The candidates are 13 crystals of space group Amm2. The goal is a maximum zone-centre phonon frequency without LO shift of 600 cm⁻¹, within 50 cm⁻¹. Each candidate is calculated separately with PET-OMat-S in UPET 0.3.1. Each candidate has a volume per atom from earlier calculations. These values are collected in the following table.

```
candidate   volume per atom (Å³)
Si3Ge3SnC                 19.262
Al2CuRu                   13.445
GaIn3Ag3Au                20.424
ZrHf2MoO8                 11.037
TaNb2CN2                  11.246
BaB2C6                    13.725
Zr3Ta3Sb4                 21.485
AlB3N4                     7.136
TaMoSi3Ge                 14.573
ZrMoH                     13.453
TaCo4Ni2Mo                11.825
Mg4SiGe3                  19.498
Y2Mg3Cd5                  24.842
```

The choice of candidates is guided by earlier results for crystals of space group Amm2. In these, the maximum zone-centre phonon frequency without LO shift is mostly lower when the volume per atom is larger.

The search starts with ZrMoH. The result is 1515 cm⁻¹.

The target is lower than this result. The next choice is Y2Mg3Cd5, whose volume per atom is larger, at 24.842 Å³. It gives 317 cm⁻¹.

A straight line through the last two results puts the target at a volume per atom of about 22.152 Å³. Among the remaining candidates, Zr3Ta3Sb4 comes nearest, at 21.485 Å³. It gives 221 cm⁻¹.

For Zr3Ta3Sb4, the value went the wrong way. The volume per atom alone does not determine the result. The search goes on. Since the value is too low, the next crystal needs a smaller volume per atom. Si3Ge3SnC has a volume per atom of 19.262 Å³. Its calculated value is 603 cm⁻¹.

This crystal meets the tolerance. The search among candidates is complete.